The aim here is to find the pressure that gives CdAg (CsCl type) a mean nearest-neighbour distance of 2.8381 Å, within 0.0030 Å. I ran the calculations with PBEsol in VASP 6.6.1. The settings are limited to 0, 1.5, 3 and 6 GPa, so any run has to use one of them.

The first run, at 0 GPa, gave 2.8665 Å. The value so far is too high. Since pressure usually brings the atoms closer together, I moved to 3 GPa, which gave 2.8393 Å. Since this lies within the tolerance, no further runs were needed. The search took two runs in total.